# Tuning the mean nearest-neighbour distance of LaN (rock salt) by biaxial strain in the (001) plane

Goal: find the biaxial strain in the (001) plane at which the mean nearest-neighbour distance of LaN (rock salt) equals 2.5678 Å to within 0.0030 Å. Method: PBEsol calculations in VASP. For this question, the set of allowed settings is fixed: 0, +1, +2 and +3 %.

Starting at 0 %, the calculation gives 2.6238 Å. The result of the first run, made at the edge of the range of settings, was above the target. This leaves settings on one side only. Of these, +2 % is run next, with the result 2.5867 Å. The linear estimate from the last two runs is about +3.0 %. At +3 %, the nearest available setting, the result is 2.5694 Å. The result meets the target of 2.5678 Å within the tolerance. The search stops here.